At which biaxial strain in the (111) plane does the Fermi velocity of W (bcc) reach 8.542 ×10⁵ m/s, within 0.020 ×10⁵ m/s? This is determined here through LDA calculations in VASP 6.6.1. The runs were restricted to -2, -1, 0, +1 and +2 %, and no other settings can be evaluated.

Starting at +2 %, the value obtained is 8.098 ×10⁵ m/s. An extreme setting was used for the first run, and the resulting value fell short of the target. The remaining settings all lie on one side of it. Of these, 0 % came next and gave 8.344 ×10⁵ m/s. A straight line through the last two runs reaches the target at about -1.6 %. The nearest available setting, -2 %, gives 8.555 ×10⁵ m/s. This lies within the tolerance, and the search ends here.